GaInO3 (I4/mcm): the pressure that gives a chosen lattice parameter a

This search looks for the pressure that gives GaInO3 (I4/mcm) a lattice parameter a of 5.40 Å, within 0.01 Å. All runs use PET-OMat-S in UPET. The available settings are 0, 2.5, 5 and 7.5 GPa. No others can be run.

Run 1, at 0 GPa: 5.54 Å. Current value: too high. Since pressure usually shortens the lattice parameters, the search moves toward 5 GPa. The run at 5 GPa gives 5.45 Å. A straight line through the last two runs reaches the target at about 7.8 GPa. The nearest available setting is 7.5 GPa. It gives 5.41 Å. This lies within the tolerance. The search ends.